### Finding a crystal with a chosen mean nearest-neighbour distance among crystals of space group Pc that contain tellurium

The goal is to find which of 10 crystals of space group Pc that contain tellurium has a mean nearest-neighbour distance of 2.761 Å, within 0.020 Å. The mean nearest-neighbour distance is calculated with PBEsol in VASP 6.6.1, one candidate at a time.

The mean atomic mass is already known for every candidate. It is listed in the table below.

| candidate | mean atomic mass (u) |
|---|---|
| Ag4TeSe | 106.34 |
| HfTiTe4 | 122.79 |
| Pd2TeSeS2 | 80.59 |
| AlGaCu2Te4 | 91.77 |
| Pd2TeS3 | 72.77 |
| AlGaAg2Te4 | 102.86 |
| InAgTeSe | 107.32 |
| MgCdHg2Te4 | 131.04 |
| Sn2Pb2TeSeS2 | 115.31 |
| BaHg2Si2Te7 | 123.99 |

Earlier results for crystals of space group Pc that contain tellurium show a trend. Those with a higher mean atomic mass mostly have a larger mean nearest-neighbour distance. We use this to guide the choice. For the first run, I chose Pd2TeS3. Its calculated mean nearest-neighbour distance is 2.271 Å. The result falls short of the target. The next crystal needs a higher mean atomic mass. HfTiTe4 fits this with 122.79 u. Its result is 2.768 Å. The target of 2.761 Å is met within the tolerance. The search over crystals took two runs.